# Biaxial strain in the (001) plane required for a target mean nearest-neighbour distance in TaWN2 (Cm)

The question addressed is at which biaxial strain in the (001) plane the mean nearest-neighbour distance of TaWN2 (Cm) comes to 2.0149 Å, within 0.0008 Å. It is answered with r2SCAN calculations in VASP. The available settings are limited to -1.6, -0.8, 0, +0.8 and +1.6 %.

A first run is made at -1.6 % and gives 2.0056 Å. The value obtained so far is too low. Since stretching a crystal usually moves its atoms apart, -0.8 % was run next, and 2.0100 Å was obtained.

A straight-line estimate through the last two points gives about +0.09 %. The nearest available setting is 0 %, and it yields 2.0145 Å. At 0 %, the value of 2.0145 Å lies within the tolerance of the target, and the search is ended after three runs.